# Selecting among crystals that contain indium by band gap

A band gap of 1.278 eV, to within 0.060 eV, is sought among 12 crystals that contain indium. Each candidate in turn is calculated with PBE in the unnamed code. Earlier calculations provide the mean nearest-neighbour distance of every candidate, as listed in the following table.

| candidate | structure | mean nearest-neighbour distance (Å) |
|---|---|---|
| AlGa2In2As2P3 | Cm | 2.45 |
| InNi2Sb | P2_1 | 2.60 |
| In6CoCu2Au3 | P2/m | 2.73 |
| ScInO3 | P-3m1 | 2.14 |
| In3Cu3Sn2 | P4mm | 2.91 |
| AlGaIn2P4 | Cm | 2.43 |
| YInO3 | R32 | 2.20 |
| Ga3InP4 | P-43m | 2.42 |
| In8TeSeS6 | Cm | 2.58 |
| Al2Ga3InN6 | P-4m2 | 1.96 |
| GdSc4In3O12 | P3m1 | 2.16 |
| In6BiSb | P-6m2 | 3.18 |

Previous work on crystals that contain indium shows that a larger mean nearest-neighbour distance usually goes with a smaller band gap. Within crystals that contain indium, this serves as a guide when choosing which candidate to calculate.

Beginning with In6CoCu2Au3, the result is 0.000 eV. That falls short, so the next candidate is GdSc4In3O12, with a smaller mean nearest-neighbour distance of 2.16 Å. The calculation gives 1.317 eV. The crystal sought has therefore been found, after two runs.